### How the thickness of a film with (110) faces controls the electron affinity of LiH (rock salt)

Using PBEsol in GPAW, we look for the thickness of a film with (110) faces that brings the electron affinity of LiH (rock salt) to 1.228 eV, within 0.020 eV. We're limited here, because the only settings available for a run are 5.6, 9.9, 14.1 and 18.3 Å.

The first run is at 14.1 Å, and it comes out at 1.476 eV. Too high, but one run alone doesn't show the direction, so we try 9.9 Å next and get 1.449 eV. Right direction, not enough distance, so we push on to 5.6 Å, which gives 1.230 eV. This lands close enough to 1.228 eV, so we are done after three runs.